### Screening crystals that contain selenium for a target volume per atom

Using PBE in SIESTA 5.4.2, the volume per atom is calculated for candidates from 10 crystals that contain selenium in turn until one lies within 0.6 Å³ of 16.5 Å³.

Known values of mean atomic mass for all candidates are listed here.

```
candidate    structure  mean atomic mass (u)
Ge2SeSO6            Pm                 35.23
TlSe            I4/mcm                141.68
CdNiSe2            R3m                 82.26
AlGaIn2SeS5         P1                 56.56
MnHgSeS           P3m1                 91.64
Na3CaLuSe4       P-43m                 66.66
ZnHgTeSe          P3m1                118.14
Mg4Te3Se         P-43m                 69.87
FeCo8Se4S4      I4/mmm                 57.14
Mg2Cu2SeS3        P3m1                 43.86
```

Among crystals that contain selenium, a higher mean atomic mass has mostly gone with a larger volume per atom in earlier results. The choice of candidates follows this trend.

1. Starting with Mg4Te3Se, the result is 33.0 Å³.
2. To bring the value down, Mg2Cu2SeS3 is calculated next, with a lower mean atomic mass of 43.86 u. It yields 21.7 Å³.
3. Since the value is above the target, a crystal with a lower mean atomic mass is chosen next. This is Ge2SeSO6 (35.23 u), which gives 16.6 Å³.

With this result the target of 16.5 Å³ is met, and the search stops after three runs.